## Tuning the volume per atom of IrO2 (rutile) through the strain along [110] under uniaxial stress

The goal is to find the strain along [110] under uniaxial stress at which the volume per atom of IrO2 (rutile) comes to 10.59 Å³, give or take 0.01 Å³. The tool for this is r2SCAN+SOC, run in the unnamed plane-wave code. The calculations could be run only at -3, -2, -1 and 0 %.

A first run at 0 % returns 10.66 Å³. A known effect guides the next step: stretching a crystal usually gives it more volume. The value so far is too high. So the search moves to -2 %. That run gives 10.52 Å³. Following a straight line through the last two points leads to about -1.0 %. The nearest setting on offer is -1 %, and it yields 10.59 Å³. It lies within the tolerance of the target. No further run is needed.